At what biaxial strain in the (001) plane does the strain normal to the plane of FeS2 (Pnnm) reach -1.00 % within 0.10 %? Runs with PBE in VASP settle this. Calculations are available only at -2, -1, +1 and +2 %, so the answer must be chosen from these settings.

At -1 %, the starting point, the result is 0.51 %. Because a crystal that is stretched in a plane usually gets thinner across it, a value that is too high calls for a move to +1 %. That setting gives -0.49 %. A straight line through the two latest results gives about +2.0 % for the target. The nearest available setting, +2 %, yields -0.95 %. This agrees with the target of -1.00 % within the tolerance, so the search ends after three runs.